## SnPb6S7 (R-3): strain along [11-20] under uniaxial stress required for a target volume per atom

At what strain along [11-20] under uniaxial stress does the volume per atom of SnPb6S7 (R-3) come to 25.155 Å³, within 0.010 Å³? This is settled by calculations with PBEsol in VASP 6.6.1. Calculations are available only at -3, -2, -1 and 0 %.

At 0 %, the first run yields 25.404 Å³. The result is too high, and because stretching a crystal usually gives it more volume, the search moves to -1 %, where the value is 25.334 Å³. By a linear estimate from the last two runs, the target lies at about -3.6 %. The nearest setting, -3 %, yields 25.149 Å³. The search thus ends after three runs, the target of 25.155 Å³ being met within the tolerance.